The share of Co replaced by Pt at which the net spin moment per atom of Co (fcc) equals 1.627 μB within 0.050 μB is sought. Calculations are carried out with PBEsol in VASP 6.6.1. Runs are restricted to the settings 0, 12.5, 50 and 87.5 %.

The initial setting is 87.5 %, for which the calculation gives 0.468 μB. Because the first run was placed at the end of the available range and its value was too low, the search is restricted to the settings on one side. The next run uses 50 %, and 1.092 μB is obtained. From a linear estimate based on the last two results, the target is expected near 18 %. The closest setting that can be used is 12.5 %, where 1.483 μB is obtained. To continue the change that moved the value toward the target, the next run is placed at 0 %. The result is 1.607 μB. The search therefore ends, the target of 1.627 μB having been reached within the tolerance after four runs.